Calculations with PBEsol+U in the unnamed plane-wave code are used to find at which strain along [0001] under uniaxial stress the mean nearest-neighbour distance of CoPdO2 (R-3m) comes to 1.9174 Å, within 0.0010 Å. Runs could be performed at -2, -1, 0, +1 and +2 % and at no other settings.

The first run, at 0 %, gives 1.9108 Å. The value so far was too low. Since stretching a crystal usually moves its atoms apart, the next run moved to +2 %, which gave 1.9232 Å.

The last two runs, joined by a straight line, point to about +1.1 %. The closest available setting, +1 %, gives 1.9169 Å. That result is within the tolerance, and no further runs were needed.